To locate the biaxial strain in the (0001) plane giving a minimum direct gap of 0.38 eV (within 0.01 eV) for CaMg2Bi2 (P-3m1), a series of PBEsol calculations was run in VASP 6.6.1. The grid of settings comprised -0.5, 0, +0.5 and +1 % only.

A first calculation was made at 0 % and gave 0.51 eV.

Since the value was above the target and one run gave no indication of direction, a second calculation was performed at +1 %, yielding 0.37 eV.

The result met the target of 0.38 eV within the tolerance, so no further runs were made.

An interpolation of the results indicated that exactly 0.38 eV would be obtained at roughly +0.929 %.